The question is at which strain along [100] under uniaxial stress the mean nearest-neighbour distance of Li5TaO5 (C2/m) reaches 1.966 Å, within 0.001 Å. I answered it with PBE calculations in VASP. The set of possible settings is fixed: -1.6, -0.8, 0, +0.8 and +1.6 %.

The first run is at 0 % and gives 1.974 Å. So far the value is too high. The next setting follows from the fact that stretching a crystal usually moves its atoms apart, which points to −0.8 %. Its result is 1.970 Å. Linearly, the last two runs point to about −1.60 %. The nearest setting is −1.6 %, and the calculation there gives 1.966 Å. That result is within the tolerance of the target, which ends the search.